### Screening of crystals of three elements for a target Debye temperature

The task is to identify which of 12 crystals of three elements has a Debye temperature of 319.79 K within 8.00 K. Candidates are calculated one after another with PET-OMat-S, using UPET 0.3.1. For each candidate, the volume per atom has been obtained in earlier calculations. These values are collected in the table below.

```
candidate,structure,volume per atom (Å³)
Rb3NaH4,Pmmm,24.3
GaAuO2,R-3m,12.5
ZnBeS2,P-4m2,17.2
TiNiGe,half-Heusler,15.1
HfTaSi,P3_212,17.8
Ge4Sn3S7,C2/m,22.3
Fe2CoPd,R-3m,12.6
AlFe2Sn,P-3m1,13.7
TiGeC2,P6_3mc,12.9
Al2In7Ni6,R3,17.3
Zn5Te2S3,R3m,23.8
TaSiSn,P3_212,17.9
```

The choice of the next candidate was guided by earlier results for crystals of three elements, according to which the Debye temperature mostly falls as the volume per atom rises.

The calculation for TiGeC2, chosen as the first candidate, gives 546.46 K. This result is too high, so a crystal with a larger volume per atom is taken next: Ge4Sn3S7, with a volume per atom of 22.3 Å³. It gives 301.89 K. With the result below the target, HfTaSi is selected next for its smaller volume per atom of 17.8 Å³. This yields 313.53 K. As this value lies within the tolerance of the target, the search among the crystals was concluded with this candidate.